Tuning the maximum zone-centre phonon frequency without LO shift of GeO2 (rutile) by pressure

For GeO2 (rutile), we need the pressure at which its maximum zone-centre phonon frequency without LO shift comes to 858 cm⁻¹ within 3 cm⁻¹. We find it with PBEsol runs in VASP 6.6.1. We can run at 0, 2.5, 5, 7.5 and 10 GPa only.

A first run at 0 GPa returns 817 cm⁻¹. Since the opening run used a limiting setting and its value was too low, only one side is left to try. Running 2.5 GPa next gives 831 cm⁻¹. Linearly, the last two runs point to about 7.3 GPa. Running at 7.5 GPa, the nearest available, yields 857 cm⁻¹. Since this falls within the tolerance, no further run is needed.